Using CP2K with PBEsol, we calculate the density of states near the Fermi level of 13 crystals of space group R-3m that contain platinum one at a time, until one reaches 0.76 states/eV per atom within 0.05 states/eV per atom.

The candidates and their known mean atomic masses are as follows.

\begin{tabular}{lr}
\hline
candidate & mean atomic mass (u) \\
\hline
PtRh & 149 \\
Ti3Co4Pt & 72 \\
Al4CdPt & 69 \\
PtIr & 194 \\
PtGeO2 & 75 \\
AuPt & 196 \\
PtSnO2 & 86 \\
PdPt & 151 \\
NiPt & 127 \\
Al3Pt & 69 \\
FePt & 125 \\
AlPt & 111 \\
Cu4Pt & 90 \\
\hline
\end{tabular}

For crystals of space group R-3m that contain platinum, earlier results mostly pair a higher mean atomic mass with a higher density of states near the Fermi level. Candidates are picked with this in mind.

1. We start with NiPt, which gives 1.43 states/eV per atom.
2. The value lies above the target. Next is PtGeO2, whose mean atomic mass of 75 u is lower, and it gives 0.40 states/eV per atom.
3. A linear estimate based on the last two results gives a mean atomic mass of about 93 u. Of the remaining crystals, Cu4Pt is closest at 90 u, and its result is 0.34 states/eV per atom.
4. The rule of thumb fails for Cu4Pt, whose result moved away from the target. Mean atomic mass is not everything, so we keep going. Since the result falls short, the next pick has a higher mean atomic mass: FePt at 125 u, yielding 0.77 states/eV per atom.

Here the search ends, since this is the crystal that was looked for.